The question is which of 11 crystals of four elements has a minimum direct gap within 0.1 eV of 3.5 eV. HSE06 calculations in VASP 6.6.1 are done for one candidate at a time. The crystal structures had been relaxed with PBEsol before these calculations.

Each candidate is listed below with its known mean atomic mass.

| candidate | structure | mean atomic mass (u) |
|---|---|---|
| BaTi2SnO6 | Amm2 | 45 |
| Sr2ZrTiO6 | Fm-3m | 41 |
| KCuH2O2 | Pm | 23 |
| Ca2AgIO6 | Fm-3m | 41 |
| K3LiCr2O8 | P-3m1 | 25 |
| K2AuBiI6 | Fm-3m | 125 |
| MgZn3TeS3 | P3m1 | 56 |
| TiGe2SnO6 | P4/mmm | 41 |
| Mg5HgTe4Se2 | P3m1 | 83 |
| ZrTiMn2O6 | R3 | 34 |
| Bi4INO4 | C2/m | 104 |

The choice was guided by earlier results for crystals of four elements, in which a higher mean atomic mass mostly comes with a smaller minimum direct gap.

The first calculation is for K2AuBiI6 and gives 1.6 eV. Since the value is too low, the next candidate should have a lower mean atomic mass. Mg5HgTe4Se2 (83 u) is chosen and gives 1.4 eV. The rule of thumb fails for Mg5HgTe4Se2, whose result is further from the target. So the mean atomic mass is not the only relevant quantity. Because the result is too low, K3LiCr2O8 is calculated next, as its mean atomic mass of 25 u is lower. It gives 4.3 eV. The value exceeds the target. Next is BaTi2SnO6, whose mean atomic mass is higher, at 45 u. The result is 3.0 eV. A straight line through the last two results puts the target at a mean atomic mass of about 37 u. Of the candidates left, ZrTiMn2O6 comes nearest, with 34 u, and it gives 3.5 eV. Since the result agrees with 3.5 eV, this crystal is the one that was looked for.